### Adjusting pressure to reach a target minimum direct gap for WMo3S8 (Pmm2)

The task is to find the pressure at which WMo3S8 (Pmm2) has a minimum direct gap of 1.28 eV, to within 0.01 eV. I use vdW-DF-C09 in SIESTA 5.4.2 for the runs. The geometries come from a prior relaxation carried out with PBE+D3(BJ). In this workflow I am limited to the settings 0, 1.5, 3 and 4.5 GPa.

Starting at 0 GPa, I get 1.43 eV.

Because the first run, at the end of the range, gave a value that was too high, I could only move in one direction. I chose 1.5 GPa and obtained 1.38 eV.

The straight line through the last two results crosses the target at about 4.5 GPa. At the nearest setting, 4.5 GPa, I get 1.28 eV.

The value is within the tolerance, which completes the search in three runs.